Effect of pressure on the band gap of GaBP2 (P-4m2)

Target: a band gap of 0.26 eV for GaBP2 (P-4m2), within 0.01 eV. Setting varied: pressure. Method: PBE in ABINIT. For this question, the choice is limited to 0, 1.5, 3 and 4.5 GPa, since those are the only settings at which runs are possible.

Run 1 is at 0 GPa and yields 0.37 eV. Starting from an extreme setting, the first result was too high. Settings on that side are exhausted by definition, so we move inward to 1.5 GPa. The result there is 0.33 eV. A linear estimate from the last two runs puts the target near 4.1 GPa. We run at 4.5 GPa, the closest available setting, and get 0.26 eV. That meets the target within the tolerance, which ends the search after three runs.